Finding the pressure that gives LuNbSiGeO8 (I-4m2) the wanted lattice parameter c

The question is simple to state: what pressure gives LuNbSiGeO8 (I-4m2) a lattice parameter c of 6.0940 Å, to within 0.0030 Å? Calculations with PBE in the unnamed code provide the answer. I can only run the calculation at the following settings: 0, 2, 4 and 8 GPa.

At 0 GPa the calculation gives 6.1199 Å. My result is too high at this point. Since pressure usually shortens the lattice parameters, the next setting should be 2 GPa. It gives 6.1062 Å. A linear estimate based on the last two runs gives about 3.8 GPa. Since 4 GPa is the nearest setting available, I run it and find 6.0926 Å. The result is close enough to the target, so I end the search after three runs.